This section determines, by PBEsol calculations in GPAW, the share of Se replaced by S for which the Debye temperature of CdSe (zinc blende) is 199 K, within 2 K. The admissible settings for a run are limited to 0, 25, 50, 75 and 100 %.

The search begins at 100 %, where the result is 221 K.

At the limit of the range the value obtained was higher than required. The search therefore moves inward to 75 %, for which the calculation gives 209 K.

The straight line through the two most recent points crosses the target at about 54 %. A run at 50 %, the nearest available setting, gives 200 K.

The run at 50 % gives 200 K, which meets the target. In total, three runs were made.